This search covers 9 crystals that contain cadmium. The target is a band gap of 1.449 eV, within 0.060 eV. PBE calculations in GPAW are run for one candidate at a time. The table below gives the formation energy of each candidate, taken from earlier calculations.

```json
[
  {"candidate": "CdHgTeSe", "structure": "I-4m2", "formation energy (eV/atom)": -0.3639},
  {"candidate": "Mg3Zn4CdSe8", "structure": "Pm", "formation energy (eV/atom)": -0.8896},
  {"candidate": "AlCd3", "structure": "P-6m2", "formation energy (eV/atom)": 0.0845},
  {"candidate": "Mg3Zn2CdSe3S3", "structure": "Cm", "formation energy (eV/atom)": -0.9964},
  {"candidate": "ZnCd3TeSe3", "structure": "R3m", "formation energy (eV/atom)": -0.5846},
  {"candidate": "Mg3Cd5Te8", "structure": "Cm", "formation energy (eV/atom)": -0.6158},
  {"candidate": "ZnCdSe2", "structure": "R-3m", "formation energy (eV/atom)": -0.4304},
  {"candidate": "Cd3Pd", "structure": "Cu3Au type", "formation energy (eV/atom)": -0.2137},
  {"candidate": "MgZnCdS3", "structure": "P3m1", "formation energy (eV/atom)": -0.9523}
]
```

Among crystals that contain cadmium, a higher formation energy mostly goes with a smaller band gap. The search uses this rule to choose the next candidate. The first candidate is Mg3Zn2CdSe3S3. Its band gap comes out as 1.660 eV. The target is lower than this result. A candidate with a higher formation energy is therefore chosen. Mg3Zn4CdSe8, at −0.8896 eV/atom, gives 1.422 eV. This crystal meets the requirement. The search ends after two runs.